Using SevenNet-0 in SevenNet 0.13.0, candidates from 13 films with (10-11) faces are calculated in turn to find a surface energy of 1.308 J/m², within 0.080 J/m². Known mean nearest-neighbour distance of the candidates, taken from earlier calculations:

| candidate | crystal structure | film | mean nearest-neighbour distance (Å) |
|---|---|---|---|
| MgSiO3(10-11) | R-3 | 7.9 Å | 1.78 |
| CaMg2Sb2(10-11) | P-3m1 | 17.7 Å | 2.92 |
| TiB2(10-11) | P6/mmm | 8.1 Å | 1.92 |
| ZrB2(10-11) | P6/mmm | 12.9 Å | 2.03 |
| La2O3(10-11) | P-3m1 | 8.9 Å | 2.31 |
| ZrGe2O6(10-11) | P-31m | 12.4 Å | 1.89 |
| CaSi2(10-11) | R-3m | 9.7 Å | 2.62 |
| TaN(10-11) | P-62m | 7.3 Å | 2.05 |
| Bi(10-11) | R-3m | 11.1 Å | 3.08 |
| AlCu4(10-11) | R-3m | 6.8 Å | 2.48 |
| VB2(10-11) | P6/mmm | 3.9 Å | 1.87 |
| Rh(10-11) | hcp | 4.2 Å | 2.55 |
| TiO2(10-11) | P6_222 | 3.9 Å | 1.88 |

Earlier results for films with (10-11) faces show that those with a larger mean nearest-neighbour distance mostly have a lower surface energy. This guides the choice.

The search begins with MgSiO3(10-11), whose surface energy is 1.578 J/m².

Since the value is too high, TiB2(10-11) is tried next for its larger mean nearest-neighbour distance of 1.92 Å. It gives 2.604 J/m².

TiB2(10-11) breaks the rule of thumb: its result lies further from the target. The mean nearest-neighbour distance does not settle everything, and the search continues. Since the value is too high, CaSi2(10-11) is tried next for its larger mean nearest-neighbour distance of 2.62 Å. It gives 0.717 J/m².

A straight line through the last two results puts the target at a mean nearest-neighbour distance of about 2.40 Å. Of those left, AlCu4(10-11) comes nearest (2.48 Å) and gives 1.279 J/m².

Close enough to 1.308 J/m², so this crystal is the one looked for.